The aim of this search is to find which of 9 crystals of space group P-43m has an elastic constant C12 of 136.2 GPa, within 5.0 GPa. The elastic constant C12 is calculated with r2SCAN in the unnamed plane-wave code for one candidate at a time. The following table collects the mean nearest-neighbour distance of every candidate, taken from earlier calculations.

| candidate | mean nearest-neighbour distance (Å) |
|---|---|
| Ga4Sb3As | 2.5606 |
| In4PN3 | 2.2390 |
| SiSn3C4 | 2.0218 |
| Na3CuBr4 | 2.6069 |
| Nb4GeC3 | 2.1602 |
| B4PN3 | 1.6651 |
| Na3CuI4 | 2.7999 |
| Al4PN3 | 1.9916 |
| Ga4PN3 | 2.0335 |

Among crystals of space group P-43m, earlier results show that those with a larger mean nearest-neighbour distance mostly have a lower elastic constant C12. This trend guided the choice of candidates.

1. Starting with Al4PN3, the calculated elastic constant C12 is 122.0 GPa.
2. With the result too low, B4PN3 is chosen next for its smaller mean nearest-neighbour distance of 1.6651 Å. It gives 137.0 GPa.

This crystal therefore meets the target of 136.2 GPa, and no further candidates need to be examined.